The aim is to find the biaxial strain in the (111) plane at which InP (zinc blende) has a mean nearest-neighbour distance of 2.5893 Å (tolerance 0.0004 Å). Calculations were run with GFN1-xTB in tblite. The available settings are limited to -1, 0, +1 and +2 %.

At 0 %, the starting point, the result is 2.5872 Å. It is known that stretching a crystal usually moves its atoms apart. As the value at this point was too low, +1 % was chosen next and returned 2.5882 Å. From a linear estimate the target should lie at roughly +2.1 %. The run is made at +2 %, the closest available setting, and returns 2.5893 Å. This meets the target within the tolerance, and the search finished after three runs.